Among 12 crystals that contain aluminium, we look for one with a volume per atom of 28.804 Å³ ± 0.400 Å³. Candidates are calculated one by one with PBEsol in VASP 6.6.1.

The table lists the known mean atomic mass of each candidate.

| candidate | structure | mean atomic mass (u) |
|---|---|---|
| GaAlSb2 | P-4m2 | 85.06 |
| Al3Ag | Cmmm | 47.20 |
| Al3BSbP3 | P3m1 | 38.30 |
| Al2CuIr | P4mm | 77.43 |
| Sc2Al2GaN5 | C2/m | 28.36 |
| Sc2AlNi3 | P-3m1 | 48.83 |
| LiAlCo2O4 | C2/m | 26.97 |
| Al4CO4 | Cmc2_1 | 20.44 |
| ScAl3GaInN6 | Cm | 32.87 |
| Al10NiW | P312 | 42.70 |
| LaSc4AlN6 | C2/m | 35.81 |
| Y3Al2InN6 | P3m1 | 43.30 |

For crystals that contain aluminium, a higher mean atomic mass has mostly gone with a larger volume per atom in earlier results, and the choice follows this.

The first candidate is Al2CuIr. Its volume per atom comes out as 13.656 Å³. The result is below the target. A higher mean atomic mass is needed, so GaAlSb2 (85.06 u) comes next and gives 28.952 Å³. With this result the target 28.804 Å³ is met, and this crystal is the answer.